Our target is a band gap of 2.487 eV for PbZrO3 (Amm2), within 0.009 eV. We vary the biaxial strain in the (100) plane and calculate each setting with PBE in SIESTA. The answer has to come from a fixed set of settings, because runs are possible only at -3, -1.5, 0, +1.5 and +3 %.

The first run, at +3 %, gives 2.653 eV. Our first choice is the setting at one end of the range, and the result is too high. Only one side is left to search. We continue with 0 %, which gives 2.629 eV.

We are moving toward the target, but too slowly. A run further on, at -1.5 %, gives 2.571 eV. If we draw a straight line through the last two results, it hits the target near -3.7 %. At -3 %, the nearest setting, we obtain 2.481 eV. The result matches 2.487 eV within the tolerance, which ends the search.